# Searching crystals that contain phosphorus for a target Debye temperature

Which of these 12 crystals that contain phosphorus has a Debye temperature of 310.27 K, within 10.00 K? I calculate the Debye temperature one candidate at a time, with MACE-MPA-0 in MACE 0.3.16. Earlier calculations give the mean nearest-neighbour distance of each candidate:

| candidate | mean nearest-neighbour distance (Å) |
|---|---|
| Ga5As2P2N (R3m) | 2.2836 |
| Al2In2BiP3 (Pm) | 2.4990 |
| Al2AsP (P-4m2) | 2.4092 |
| GaAu5P (P4/mmm) | 2.7154 |
| Al5As4P (R3m) | 2.4461 |
| Sc2PCl3 (P4/mmm) | 2.5667 |
| Al3In2As3P2 (Imm2) | 2.4525 |
| Al3AsPN (P3m1) | 2.1554 |
| Al4AsP3 (I-42m) | 2.3891 |
| MgCu4P2 (P4_2/mnm) | 2.3841 |
| GaIn2P3 (P3m1) | 2.4885 |
| Al2GaP2N (P3m1) | 2.1420 |

For crystals that contain phosphorus, I know from earlier results that the Debye temperature is mostly lower when the mean nearest-neighbour distance is larger. I pick candidates accordingly.

I start with Al3In2As3P2. Its Debye temperature comes out at 325.63 K. Too high. Moving to a larger mean nearest-neighbour distance, the next choice is GaIn2P3 (2.4885 Å), which yields 303.75 K. That is the crystal sought. I needed two runs to find it.